Calculations with PBEsol in the unnamed plane-wave code were run for Nd2CuO4 (I4/mmm) to find the biaxial strain in the (001) plane giving a density of 7.65 g/cm³, within 0.02 g/cm³. Runs were limited to -1.5, -0.75, 0, +0.75 and +1.5 %, and the answer was sought among these settings only.

The first run, at -0.75 %, gave 7.85 g/cm³.

The result was too high, and it is known that stretching a crystal usually lowers its density. The search therefore moved to 0 %, which gave 7.76 g/cm³.

From the last two runs, a linear estimate placed the target near +0.92 %. We used the closest available setting, +0.75 %, and obtained 7.68 g/cm³.

The last step went the right way but not far enough, so the next run was made further on, at +1.5 %. It gave 7.60 g/cm³.

The results for +0.75 % and +1.5 % lay on opposite sides of 7.65 g/cm³, and these two settings are next to each other in the list, so no further setting was left to try. Neither result was within the tolerance. The closest was +0.75 %, giving 7.68 g/cm³, and a straight-line estimate between them came to about +1.03 %.